# Search of crystals that contain gallium for a wanted band gap

It was to be found which of 14 crystals that contain gallium reaches a band gap of 2.48 eV, within 0.10 eV. For this, the candidates were calculated one at a time with r2SCAN, using VASP. The crystal structures had been relaxed with PBEsol before these calculations were made.

Below, each candidate is given with its mean atomic mass, which was known in advance.

| candidate | structure | mean atomic mass (u) |
|---|---|---|
| Al5GaN6 | C2/m | 24 |
| Mn2GaNiN | P4/mmm | 50 |
| Ga4SbAsP2 | Cm | 67 |
| GaInSb2 | C222 | 107 |
| AlGa3Ag4Te4Se4 | C2 | 93 |
| YAl2GaN4 | Pmmm | 34 |
| Ga4SbN3 | Amm2 | 55 |
| MgZrGaRu | F-43m | 72 |
| Al2GaBAs4 | P3m1 | 54 |
| Al3Ga2In2P7 | I-4m2 | 48 |
| GaAgO2 | P6_3/mmc | 52 |
| GaFe2AgTe4 | C2 | 100 |
| GaInO3 | P6_3/mmc | 47 |
| Ti2GaCuSe6 | R3 | 70 |

For crystals that contain gallium, a higher mean atomic mass has been found in earlier results to go mostly with a smaller band gap. The choice was guided by this.

1. A value of 0.00 eV was obtained for Ti2GaCuSe6, the first candidate.
2. Too low, so the search moved to a lower mean atomic mass, choosing Al5GaN6 at 24 u. It gave 4.10 eV.
3. From a straight line through the last two results, a mean atomic mass of about 42 u would be needed. GaInO3, with 47 u, is the closest of those left and gave 2.17 eV.
4. To bring the result up, YAl2GaN4 was taken next, as its mean atomic mass of 34 u is lower. It gave 2.41 eV.

This lies within the tolerance, and the search was stopped after four runs, with this crystal as the result.